### Adjustment of the density of CuAgS2 (P2_1/c) by biaxial strain in the (001) plane

The question addressed here is what biaxial strain in the (001) plane gives CuAgS2 (P2_1/c) a density of 4.921 g/cm³, within 0.010 g/cm³. It is answered by a sequence of PBE calculations in GPAW. Calculations are available only at the following settings: -2.4, -1.2, 0, +1.2 and +2.4 %.

The initial setting is -2.4 %, and the corresponding result is 5.035 g/cm³.

So far the result is too high. It is known that stretching a crystal usually lowers its density. The search therefore moves to -1.2 %, which yields 4.978 g/cm³.

From the last two runs, a linear estimate puts the target at about 0.0 %. Of the settings available, 0 % lies closest, and there the result is 4.922 g/cm³.

With this result inside the tolerance, the search is complete after three runs.